## Selecting from crystals of space group P4/mmm by mean nearest-neighbour distance

Which of 13 crystals of space group P4/mmm has a mean nearest-neighbour distance of 2.0507 Å, within 0.0400 Å? The mean nearest-neighbour distance is calculated with PBE in Quantum ESPRESSO, one candidate at a time.

Each candidate comes with a known mean atomic mass, listed below.

```
candidate  mean atomic mass (u)
BaSrSeO                   79.98
InAlN2                    42.45
TaInGe2O6                 53.70
TiTaCo2                   86.67
PtW                      189.46
PdPt                     150.75
Sr2Ni2O5                  41.40
La2ZnAg                  112.77
SnPb3TeS3                120.51
GaAs                      72.32
NbCrCN                    42.73
Al3Ni9C                   47.78
CoPtSi4                   61.06
```

Among crystals of space group P4/mmm, a higher mean atomic mass mostly goes with a larger mean nearest-neighbour distance, according to earlier results. The search uses this. The first result, for PtW, is 2.7380 Å. This is more than the target, which points toward a lower mean atomic mass. La2ZnAg, with 112.77 u, gives 3.2713 Å. The step to La2ZnAg went away from the target despite the rule of thumb. Since the mean atomic mass is not all that counts, the search goes on. Since we are above the target, we move to a lower mean atomic mass. The candidate is Sr2Ni2O5 (41.40 u), and it gives 2.0248 Å. Sr2Ni2O5 meets the target with 2.0248 Å, after three runs.